Question: at which pressure does the lattice parameter c of H2C6S2I2O (P-1) reach 9.2684 Å, within 0.0400 Å? We answer this with r2SCAN+rVV10 calculations in the unnamed code. Runs can be done at 0, 2, 4 and 8 GPa and nowhere else. Any answer has to come from one of these settings.

The search begins at 2 GPa, with a result of 9.5076 Å.
The last result is too high. The relevant physics is that pressure usually shortens the lattice parameters. 8 GPa lies on the side this suggests. Its result is 9.1962 Å.
The runs at 2 GPa and 8 GPa lie on either side of the target. A run at 4 GPa, between them, gives 9.3757 Å.
The target of 9.2684 Å lies between the results for 4 GPa and 8 GPa. These two settings are neighbours. Neither result falls within the tolerance. The nearest is 8 GPa, at 9.1962 Å. A linear estimate puts the matching setting at about 6.4 GPa.